The question here is which of 13 crystals of space group Imm2 that contain nitrogen has a density of 13.14 g/cm³, within 0.30 g/cm³. The density is calculated with PET-OMat-S in UPET 0.3.1, one candidate at a time. The table below gives the known mean atomic mass of each candidate.

| candidate | mean atomic mass (u) |
|---|---|
| Ta3NbN4 | 86.5 |
| YSc2AlInN5 | 39.1 |
| TaWN2 | 98.2 |
| ZrHfNb3N5 | 61.8 |
| Hf2TiNb2C2N3 | 65.7 |
| Zr2HfCN2 | 66.8 |
| HfTiCrN3 | 53.4 |
| ZrNb2Cr2N5 | 45.1 |
| HfCrN2 | 64.6 |
| Ga3AsN2 | 52.0 |
| ZrMo2CN2 | 53.9 |
| Al3PN2 | 23.3 |
| Hf2VCN2 | 74.7 |

In earlier results for crystals of space group Imm2 that contain nitrogen, the ones with a higher mean atomic mass were mostly also the ones with a higher density, and that guided the order of the search.

The first candidate was YSc2AlInN5, with a density of 5.43 g/cm³.

Since the result is below the target, I moved to a higher mean atomic mass and took Ta3NbN4 (86.5 u), which gave 13.30 g/cm³.

That matches the target of 13.14 g/cm³ within the tolerance, so this is the crystal I was looking for. It took two runs to find it.